Using Quantum ESPRESSO with PBEsol, we locate the thickness of a film with (0001) faces at which Sr3AlN3 (P6_3/m) reaches an electron affinity of 2.812 eV to within 0.002 eV. The available settings are limited to 5.3, 8, 10.7 and 13.3 Å.

The first run, at 13.3 Å, gives 2.871 eV. Because the first run already sits at the end of the available range and its result is too high, the search continues on the one remaining side with 8 Å, which yields 2.807 eV. Since the results at 8 Å and 13.3 Å bracket the target, we calculate at 10.7 Å in between and obtain 2.811 eV. The result meets the target of 2.812 eV within the tolerance, so the search stops after three runs.